Task: find the pressure at which ScInN2 (R-3m) has a mean nearest-neighbour distance of 2.2200 Å, give or take 0.0010 Å. Each run uses LDA in VASP 6.6.1. Bear in mind that the runs are limited to 0, 2, 4 and 8 GPa.

To begin, we take 0 GPa. This yields 2.2455 Å. So far the value is too high. Since pressure usually brings the atoms closer together, the search moves to 4 GPa. The result is 2.2320 Å. A linear estimate from the last two points puts the target near 7.6 GPa. We run at 8 GPa, the closest setting on offer, and get 2.2195 Å. This is within the tolerance, so the search ends.